# Search for the strain along [001] under uniaxial stress that gives GaP (zinc blende) the wanted mean nearest-neighbour distance

Using SIESTA 5.4.2 with LDA, a series of runs for GaP (zinc blende) was made to locate the strain along [001] under uniaxial stress that gives a mean nearest-neighbour distance of 2.3505 Å to within 0.0005 Å. Runs are restricted to -1.6, -0.8, 0, +0.8 and +1.6 %.

Starting at 0 %, the calculation yields 2.3457 Å.

The value obtained so far is too low. Since stretching a crystal usually moves its atoms apart, the next run uses +0.8 %, which gives 2.3482 Å.

A linear estimate from the last two points puts the target near +1.54 %, so the next run is at +1.6 %, the closest available setting. It yields 2.3508 Å.

This lies within the tolerance, so the search ends here.